I want the biaxial strain in the (0001) plane at which Mo2TeSe2S (P3m1) has a density of 6.56 g/cm³, to within 0.02 g/cm³. To find it, I run PET-MAD-S 1.6+D3(BJ) calculations in UPET. Runs are only possible at -1.5, -0.75, 0, +0.75 and +1.5 %.

The first run, at 0 %, gives 6.71 g/cm³.

So far the value is too high. From physics, stretching a crystal usually lowers its density. I therefore continue with +1.5 %, and the result is 6.55 g/cm³.

I am now within the tolerance of the target and stop after two runs.